# Searching films that contain zinc for a target surface energy

Which of 11 films that contain zinc has a surface energy of 0.30 J/m², within 0.05 J/m²? We calculate the surface energy for one candidate at a time, using SevenNet-0 in SevenNet 0.13.0. Earlier calculations give the mean nearest-neighbour distance for each candidate. They are listed in the table below.

```
candidate         crystal structure    film  mean nearest-neighbour distance (Å)
Li3ZnSn(11-20)                  R3m   6.8 Å                                 2.72
Zn3GeO4(11-20)                  R3m   6.8 Å                                 1.92
Mg2ZnO3(001)                   Immm  13.6 Å                                 2.08
CaZn2Sb2(10-11)               P-3m1  13.8 Å                                 2.78
Mg2ZnCdS4(11-20)               R-3m   9.2 Å                                 2.46
ZnGeN2(11-20)                   R3m   4.8 Å                                 1.85
Mg4ZnO5(010)                   Immm   4.2 Å                                 2.13
Zn2GeSnAs4(100)                 I-4  11.5 Å                                 2.49
ZnSb(010)                      Pbca  11.7 Å                                 2.61
ZnAl3FeNi3(110)                P4mm  10.3 Å                                 2.44
Zn2SiO4(010)                   Pbam   9.4 Å                                 1.85
```

Among films that contain zinc, a larger mean nearest-neighbour distance mostly goes with a lower surface energy. This is known from earlier results. It guided my choice.

1. First we calculate Mg4ZnO5(010). It gives 0.85 J/m².
2. That value is too high. We move to a larger mean nearest-neighbour distance and take Zn2GeSnAs4(100), whose mean nearest-neighbour distance is 2.49 Å. The result is 0.53 J/m².
3. This is too high. So we pick a crystal with a larger mean nearest-neighbour distance: ZnSb(010), with 2.61 Å. It gives 0.28 J/m².

It meets the target within the tolerance. The search needed three runs to find this crystal.